We have 11 crystals that contain gallium and want the one whose elastic constant C33 is 303.0 GPa, give or take 10.0 GPa. Using PET-MAD-S 1.6 in UPET, we compute the elastic constant C33 candidate by candidate. From earlier calculations we already know the mean nearest-neighbour distance of each candidate:

```
candidate     structure  mean nearest-neighbour distance (Å)
CaGa2GeTe        P6_3mc                                2.668
GaPb4            I4/mmm                                3.322
KMg2GaS4          I-42m                                2.422
NbGa2            P6/mmm                                2.639
Al2GaSb2As        I-4m2                                2.578
AlGaIn2Sn8P4      P-6m2                                2.825
CaGa2Sb2           R-3m                                2.707
Al2Ga2Sb3As         R3m                                2.584
GaInN2           P4/mmm                                2.230
Ga2CS              R-3m                                2.277
Ga2InP3           I-4m2                                2.402
```

We can use a trend from earlier results. For crystals that contain gallium, the elastic constant C33 is mostly lower where the mean nearest-neighbour distance is larger.

The first candidate, NbGa2, comes out at 251.2 GPa. Since the result is below the target, we pick KMg2GaS4, with a smaller mean nearest-neighbour distance of 2.422 Å. Result: 33.1 GPa. This goes against the rule of thumb: KMg2GaS4 takes us further from the target. The mean nearest-neighbour distance is only part of the story, so we keep looking. Since the result is below the target, we pick GaInN2, with a smaller mean nearest-neighbour distance of 2.230 Å. Result: 323.6 GPa. Going by a straight line through the last two points, a mean nearest-neighbour distance of about 2.244 Å should hit the target. The nearest candidate left is Ga2CS (2.277 Å), giving 309.4 GPa. That is within the tolerance, so the search is over.